This section finds the share of Te replaced by Bi that gives InCuTe2 (I-42d) a distance to the site's neighbours of 2.783 Å. The tolerance is 0.003 Å. HSE06 calculations in VASP are used. Calculations can be done at 0, 5, 12.5 and 25 % only.

At 0 %, the first run gives 2.712 Å.

The search started at an end of the range. That result is too low. The remaining settings all lie on one side. We run 5 % next and obtain 2.752 Å.

We go further in the same direction, to 25 %. The result is 2.782 Å.

This meets the target. At 25 % the value is 2.782 Å. The search took three runs.

The table below lists all runs in the order they were made.

```
share replaced (%),mean distance to neighbours (Å)
0,2.712
5,2.752
25,2.782
```